The task was to find, among 12 films with (110) faces that contain oxygen, one whose ionisation energy was 8.269 eV within 0.100 eV. Candidates were calculated one at a time with PBE in GPAW.

Earlier calculations had given the mean nearest-neighbour distance for every candidate, as listed below.

```
candidate,crystal structure,film,mean nearest-neighbour distance (Å)
SiGeO4(110),C222_1,10.2 Å,1.68
Ge2N2O(110),Imm2,11.8 Å,1.80
Al2O3(110),C2/m,5.7 Å,1.78
Ge6Sb2N4O3(110),–,"9 Å, Sb at the surface",1.93
BiVO4(110),I4_1/amd,5.2 Å,1.81
HfO2(110),I4_1/amd,4.2 Å,1.98
BaSrO2(110),P4/mmm,13.6 Å,2.61
In2Ge2O7(110),C2/m,10.6 Å,1.86
NbBO4(110),I4_1/amd,8.9 Å,1.58
SnSiO4(110),C222_1,5.3 Å,1.72
ZnO(110),rock salt,6.1 Å,2.02
HfSiO4(110),F-43m,8.8 Å,1.69
```

For films with (110) faces that contain oxygen, a larger mean nearest-neighbour distance had mostly come with a lower ionisation energy in earlier results, so the search followed that trend. First, Al2O3(110) was calculated and gave 7.154 eV. The result was below the target, so SiGeO4(110) came next, at a smaller mean nearest-neighbour distance of 1.68 Å. It gave 8.356 eV. This was the crystal being looked for, and the search ended there.